# A crystal with a target longitudinal speed of sound among crystals of space group P3m1

The question is which of 12 crystals of space group P3m1 has a longitudinal speed of sound within 0.20 km/s of 6.07 km/s. Calculations with PET-MAD-S 1.6 in UPET are made for one candidate after another.

Earlier calculations give the volume per atom of every candidate. These values are collected in the table below.

| candidate | volume per atom (Å³) |
|---|---|
| ZrWMo4N6 | 10.4 |
| Al3GaB2N6 | 9.1 |
| GePb3C2 | 23.0 |
| Hg4TeS3 | 28.3 |
| Cu4TeSeS2 | 19.6 |
| Sr4AlIn3Sn4 | 30.9 |
| In3Au7Sn2Bi3 | 24.5 |
| Al2GaSb3 | 29.3 |
| BeGeAs2 | 20.1 |
| Hf2VCN2 | 10.9 |
| Al3CuAg | 16.2 |
| ZnCdHgTe3 | 33.0 |

For crystals of space group P3m1, earlier results link volume per atom and longitudinal speed of sound. Those with a larger volume per atom mostly have a lower longitudinal speed of sound. This relation guides the choice. Beginning with BeGeAs2, the calculated longitudinal speed of sound is 5.21 km/s. A result that is too low calls for a smaller volume per atom. The candidate Cu4TeSeS2 has 19.6 Å³. It yields 4.24 km/s. The result for Cu4TeSeS2 runs against the expected trend. Thus the volume per atom is not the only factor. Being below the target, this calls for a candidate with a smaller volume per atom. Hf2VCN2, at 10.9 Å³, gives 6.16 km/s. This value is within the tolerance. The search thus ends after three runs with this crystal.